Locating the strain along [001] under uniaxial stress that yields a desired minimum direct gap for Ba2AgSbO6 (I4/m)

We determine the strain along [001] under uniaxial stress at which Ba2AgSbO6 (I4/m) attains a minimum direct gap of 1.03 eV to within 0.01 eV, using HLE17 in VASP. The crystal structures were relaxed beforehand with HSE06. The accessible settings are restricted to -2.4, -1.2, 0, +1.2 and +2.4 %.

A first calculation at 0 % returns 0.98 eV. The value is too low. To learn which way to move, a second run at -2.4 % is made, giving 0.90 eV. The last two results, joined by a straight line, meet the target at roughly +1.5 %. At +1.2 %, the nearest setting, the calculation yields 1.00 eV. A linear estimate from the last two points places the target near +2.3 %. We run the closest setting, +2.4 %, and obtain 1.03 eV. The search is complete after four runs, since this value matches the target within the tolerance.

The complete sequence of runs is given in the table below.

```json
[
  {"strain (%)": 0, "minimum direct gap (eV)": 0.98},
  {"strain (%)": -2.4, "minimum direct gap (eV)": 0.90},
  {"strain (%)": 1.2, "minimum direct gap (eV)": 1.00},
  {"strain (%)": 2.4, "minimum direct gap (eV)": 1.03}
]
```